Screening crystals of space group I-4m2 for a chosen bulk modulus

The target is a bulk modulus of 82.07 GPa, within 4.00 GPa, among 11 crystals of space group I-4m2. Each candidate is calculated separately with MACE-MPA-0 in MACE.

Earlier calculations supply the following values of formation energy:

```
candidate   formation energy (eV/atom)
ZrHfGe2O8                        -2.71
Al4GaAs3P2                       -0.50
NbAl2Ir                          -0.49
GdYSi4                           -0.58
TaSi2SbO8                        -2.51
MnMoN                            -0.28
CaCoNiP2                         -0.83
Si9Ge                             0.01
Si2Ge3Pb                          0.16
Pd3Pt3Sb2                        -0.31
ScTaO4                           -3.37
```

The choice is guided by earlier results for crystals of space group I-4m2: where the formation energy is higher, values of bulk modulus are mostly lower.

For MnMoN, the first candidate, the bulk modulus is 155.88 GPa. This is above the target. A candidate with a higher formation energy should help, and Si2Ge3Pb has one, at 0.16 eV/atom. Its result is 51.73 GPa. A linear estimate from the last two results points to a formation energy of about 0.03 eV/atom. The nearest remaining candidate is Si9Ge, at 0.01 eV/atom, which gives 84.30 GPa. Being close enough to 82.07 GPa, this crystal ends the search.